To find which of 11 crystals that contain boron has an effective hole mass of 0.404 mₑ within 0.040 mₑ, we run LDA calculations in CP2K, one candidate at a time. The geometries were taken from an earlier relaxation carried out with PBEsol.

For reference, the following table lists the band gap of each candidate, taken from earlier calculations.

```
candidate,band gap (eV)
Al3GaB2N6 (P31m),3.91
Al3Ga2BN6 (Cm),3.17
Al3GaB2P6 (P31m),0.82
BN (wurtzite),5.07
ScIn2B3N6 (P31m),1.67
B3PN2 (Cm),1.17
Y2Al3BN6 (Cm),2.06
B8P7N (P3m1),0.75
AlGa4BN6 (P3m1),2.51
Al2B2Sb2AsP (R3m),0.68
ScAl2B2N5 (R3m),2.31
```

Earlier results for crystals that contain boron show that those with a larger band gap mostly have a larger effective hole mass, which helps guide the choice here.

We begin with B3PN2, whose effective hole mass comes out as 0.654 mₑ.

Too high, so a smaller band gap is called for. The next choice is Al2B2Sb2AsP, at 0.68 eV, and it yields 0.251 mₑ.

A linear estimate through the two most recent results gives a band gap of about 0.87 eV. Of the candidates still available, Al3GaB2P6 lies nearest at 0.82 eV, and its result is 0.398 mₑ.

This crystal fits the target of 0.404 mₑ, which ends the search.